### Which of the crystals of space group R-3m reaches the wanted mean nearest-neighbour distance

Among 10 crystals of space group R-3m, the one with a mean nearest-neighbour distance of 2.988 Å, within 0.040 Å, was sought by calculating one candidate after another with PBEsol in VASP.

The mean atomic mass, already known for each candidate, is listed in the following table.

| candidate | mean atomic mass (u) |
|---|---|
| CaC2 | 21.4 |
| SrMgSe2 | 67.5 |
| NaInS2 | 50.5 |
| CdZnS2 | 60.5 |
| Zr4TiN5 | 48.3 |
| Sn5Te2Se3 | 108.6 |
| ScMn3S4 | 42.3 |
| Mg2Ni3P | 42.6 |
| Cd4SnSe5 | 96.3 |
| KCu6AgO4 | 49.4 |

Among crystals of space group R-3m, a higher mean atomic mass has mostly gone along with a larger mean nearest-neighbour distance in earlier results, which served as a guide in this search.

The first candidate is ScMn3S4, whose mean nearest-neighbour distance comes out as 2.534 Å. Being too low, the result leads to SrMgSe2, a candidate with a higher mean atomic mass of 67.5 u. Its calculation gives 2.857 Å. To raise the value, the search moves to a higher mean atomic mass and takes Cd4SnSe5 (96.3 u), which gives 2.826 Å. The value for Cd4SnSe5 runs counter to the rule of thumb and moves away from the target, so the mean atomic mass alone does not settle the matter, and the search continues. Since the result lies below the target, the next candidate has a higher mean atomic mass. It is Sn5Te2Se3, at 108.6 u, and it gives 3.014 Å. That matches 2.988 Å within the tolerance, so this crystal is the one being looked for.